Searching among films with (001) faces for a chosen surface energy

Calculations with rigid-ion Morse in LAMMPS are made one candidate at a time, to find which of 13 films with (001) faces has a surface energy of 2.4 J/m², within 0.1 J/m².

Earlier calculations already give the mean nearest-neighbour distance of each candidate, as the table shows.

| candidate | crystal structure | film | mean nearest-neighbour distance (Å) |
|---|---|---|---|
| GeO2(001) | rutile | 5.8 Å | 1.73 |
| Sr2TiO4(001) | I4/mmm | 6.3 Å | 2.18 |
| SrSnO3(001) | Pnma | 8.7 Å | 2.10 |
| SiO2(001) | rutile | 12.1 Å | 1.69 |
| Mg4ZnO5(001) | Immm | 14.8 Å | 2.08 |
| BaO(001) | rock salt | 8.2 Å | 2.75 |
| TiGeO4(001) | P-42_1m | 17.6 Å | 1.87 |
| ZnSnO3(001) | C2/m | 12.0 Å | 1.96 |
| TiO2(001) | I4_1/amd | 7.3 Å | 1.92 |
| CaTiO3(001) | Pnma | 10.7 Å | 1.99 |
| ZrTiO4(001) | P2/c | 7.7 Å | 1.94 |
| CaSnO3(001) | Pnma | 11.2 Å | 2.08 |
| Li2O(001) | Pnma | 5.8 Å | 1.93 |

Guided by earlier results for films with (001) faces, the search relies on the finding that those with a larger mean nearest-neighbour distance mostly show a lower surface energy.

The first candidate is Sr2TiO4(001), and its surface energy comes out as 0.7 J/m².

Below the target, then. Next in line is SiO2(001), chosen for its smaller mean nearest-neighbour distance of 1.69 Å, and it gives 2.4 J/m².

This crystal fits, and the search ends here.